Here the question is which of 13 crystals that contain aluminium has a band gap of 0.6 eV, within 0.1 eV. To answer it, I calculate the band gap with LDA in Quantum ESPRESSO 7.5, one crystal at a time. For the structures themselves I relied on a prior relaxation with PBEsol.

As a guide, here is the known mean atomic mass of each candidate.

| candidate | structure | mean atomic mass (u) |
|---|---|---|
| Ti2Al5Ni | P2 | 36.17 |
| AlGa3In2N6 | P3m1 | 45.82 |
| AlGa2As2P | P3m1 | 57.87 |
| Al3SbAs2 | P3m1 | 58.76 |
| ScAlIn2O6 | R3 | 39.76 |
| ScAlO3 | Pnma | 23.99 |
| AlGaCo2 | P4/mmm | 53.64 |
| NbCr2AlSe6 | R3 | 69.77 |
| Al4AsP3 | I-42m | 34.47 |
| Al2GaInO6 | Cm | 33.45 |
| TaAlN2 | P3m1 | 58.99 |
| AlCdNi6C2 | P4/mmm | 51.56 |
| AlBAsN | R3m | 31.68 |

Earlier results on crystals that contain aluminium link a higher mean atomic mass to a smaller band gap in most cases, and I rely on that when picking candidates.

1. For TaAlN2, the first crystal I calculate, the result is 0.0 eV.
2. Too low, so the next candidate should have a lower mean atomic mass. I pick AlGaCo2, with 53.64 u, which gives 0.0 eV.
3. The result lies below the target. Next I take AlGa3In2N6, with a lower mean atomic mass of 45.82 u, and obtain 0.7 eV.

This is the crystal I was looking for, so the search ends here.